### Finding the biaxial strain in the (001) plane that gives Mn3Sn (I4/mmm) a chosen maximum atomic spin moment

At what biaxial strain in the (001) plane does the maximum atomic spin moment of Mn3Sn (I4/mmm) reach 3.117 μB, to within 0.007 μB? We answer this with calculations using PBEsol in VASP 6.6.1. Calculations can only be run at the following settings: 0, +1.2, +2.4 and +3.6 %.

We start at +3.6 %, which gives 3.199 μB. At the extreme setting the value is too high. With no setting further out to try, the search has to continue on the opposite side, and +1.2 % is the next candidate. Its result is 3.113 μB.

This is within the tolerance, so the search stops here. Interpolated between the runs, the value of exactly 3.117 μB lies at about +1.31 %.